**Finding the pressure that gives MgMoN2 (P6_3/mmc) the wanted mean nearest-neighbour distance**

The goal is a mean nearest-neighbour distance of 2.0881 Å for MgMoN2 (P6_3/mmc), within 0.0020 Å. We vary the pressure and calculate each setting with PBEsol in VASP 6.6.1. We can run the calculations only at 0, 4, 8, 12 and 16 GPa.

At 0 GPa, the first calculation yields 2.1179 Å. The current value is too high. Physics tells us that pressure usually brings the atoms closer together. On that basis we pick 4 GPa next and get 2.1088 Å. From the last two runs, a linear estimate gives about 13.1 GPa. The nearest setting we can use is 12 GPa, and it gives 2.0924 Å. We keep going the same way and try 16 GPa, which gives 2.0848 Å. We find no setting that hits 2.0881 Å. The results for 12 GPa and 16 GPa sit on either side of it, both outside the tolerance. Of the two, 16 GPa is closer, with 2.0848 Å. A straight line through both results crosses 2.0881 Å near 14.3 GPa.